For SrO (rock salt), the share of Sr replaced by Ca is sought at which the longitudinal speed of sound equals 5.848 km/s to within 0.100 km/s. The runs are done with PBEsol in VASP. Runs are available only at 0, 25, 50, 75 and 100 %.

At 75 %, the first result is 7.287 km/s.
The value is above the target. To find the direction, a second run is made at 100 %, giving 8.069 km/s.
A linear estimate points to roughly 29 %, so the next run is at the nearest setting, 25 %. It gives 6.228 km/s.
A linear estimate from the last two results puts the target near 10 %. The closest setting is 0 %, which gives 5.847 km/s.
The value is close enough to the target, so no further run is needed. The search took four runs.